**Search for a target transverse speed of sound in a set of crystals of space group P-31m**

The aim is to find, among 9 crystals of space group P-31m, a crystal whose transverse speed of sound is 2.578 km/s to within 0.080 km/s. Candidates are calculated one after another using PET-MAD-S 1.6 in UPET.

Each candidate is listed below together with its known mean atomic mass.

```
candidate    mean atomic mass (u)
NbMoN2                         54
Zr10AlGaSi6                    65
Nb2PbO6                        54
Zr10AlGaSb6                    97
Zr10AlGaPb6                   125
Zr10ZnCdPb6                   130
Ta2C                          125
Ta2N                          125
Nb5MoN6                        54
```

In earlier results for crystals of space group P-31m, the mean atomic mass and the transverse speed of sound mostly move in opposite directions, so that a higher mean atomic mass tends to accompany a lower transverse speed of sound. This informs the choice of candidate. The search starts with NbMoN2, and the result is 4.596 km/s. Being too high, the last result points to a higher mean atomic mass. Zr10ZnCdPb6, with 130 u, is calculated next and gives 2.414 km/s. The last value being too low, Zr10AlGaPb6 follows, with a lower mean atomic mass of 125 u. It returns 2.514 km/s. After three runs, Zr10AlGaPb6 is found to meet the target of 2.578 km/s, with 2.514 km/s.